The task is to find the strain along [010] under uniaxial stress at which CoNi3Si8 (Cmmm) has a mean nearest-neighbour distance of 2.3041 Å, to within 0.0004 Å. Calculations with PBEsol, run in VASP, are used for this. Calculations are available only at the following settings: 0, +1.5, +3 and +4.5 %.

The search starts at 0 %. The result there is 2.3011 Å. The value so far is too low. Since stretching a crystal usually moves its atoms apart, the next setting is +3 %, which gives 2.3065 Å. From a linear estimate based on the last two runs, the target should be reached at roughly +1.7 %. The nearest available setting is +1.5 %, so the next run is made there. It gives 2.3040 Å. Since this value is within the tolerance, no further run is needed. In total, the search took three runs.